Setting the density of Al (hcp) by varying the share of Al replaced by Zn

At which share of Al replaced by Zn does the density of Al (hcp) reach 4.66 g/cm³, within 0.20 g/cm³? Calculations with SevenNet-0 in SevenNet 0.13.0 answer this. Runs can only be done at 0, 25, 50 and 75 %. Nothing in between is available.

We start at 75 % and obtain 5.91 g/cm³.

With the first run at an extreme setting giving too high a value, there was only one way to go, and 50 % was run next, giving 4.79 g/cm³. This lies within the tolerance, and the search ends.